For AlFe2B2 (Cmmm), the biaxial strain in the (001) plane is sought at which the density comes to 5.81 g/cm³ (within 0.01 g/cm³). Calculations with PBE in VASP were used for this. Calculations can be carried out at -1.6, -0.8, 0, +0.8 and +1.6 % only.

Starting at -1.6 %, the result is 5.92 g/cm³.

The value so far is too high. Since stretching a crystal usually lowers its density, the next run uses -0.8 %, which gives 5.86 g/cm³.

From a straight line through the two most recent results, the target should be met near -0.13 %. The run was made at 0 %, the nearest possible setting, giving 5.81 g/cm³.

With this, the tolerance is satisfied and the search was stopped.